Adjusting pressure to reach a set lattice parameter c for Cs2PdC2 (P-3m1)

Calculations with PBE in Quantum ESPRESSO are used to find the pressure at which the lattice parameter c of Cs2PdC2 (P-3m1) equals 5.2912 Å to within 0.0010 Å. Only 0, 0.5, 1 and 2 GPa are available as settings for the runs.

Starting at 0 GPa, the result is 5.3073 Å. The result so far is too high, and pressure usually shortens the lattice parameters. On that basis the search continues with 0.5 GPa, which returns 5.2990 Å. A straight line through the last two runs reaches the target at about 0.97 GPa. The nearest available setting, 1 GPa, gives 5.2914 Å. The search ends here, since the result is close enough to the target. Total: three runs.

All runs from this section are given below in order of execution.

| pressure (GPa) | c (Å) |
|---|---|
| 0 | 5.3073 |
| 0.5 | 5.2990 |
| 1 | 5.2914 |